From 11 crystals that contain tin, a crystal with a longitudinal speed of sound of 4.347 km/s, within 0.100 km/s, was sought. Each candidate was calculated individually with PET-OMAD-S in UPET. The search was guided by the known mean atomic mass of each candidate, given in the table below.

```
candidate,structure,mean atomic mass (u)
Si8Ge2SnC,P1,41.7
HfNi2Sn,Heusler,103.6
Cd2Sn2AsP3,C2,78.8
Tl2SnSe3,P-1,127.4
CdSnTeSe,R3m,109.4
MgSnAs2,I-42d,73.2
Lu3In2Pt3Sn,Amm2,162.1
Mg8Ge3Sn,Pm-3m,44.3
KSnBi,P6_3mc,122.3
Si6Ge5Sn,Cm,54.2
La2Cu2SnPb,P-6m2,121.8
```

Earlier results for crystals that contain tin had shown a tendency for those with a higher mean atomic mass to have a lower longitudinal speed of sound, and the search made use of this. The search began with La2Cu2SnPb, which gave 3.597 km/s. The next candidate, HfNi2Sn, was chosen for its lower mean atomic mass of 103.6 u, because the previous value was too low. It gave 4.408 km/s. This value agreed with the target of 4.347 km/s within the tolerance, and the crystal was taken as the one sought.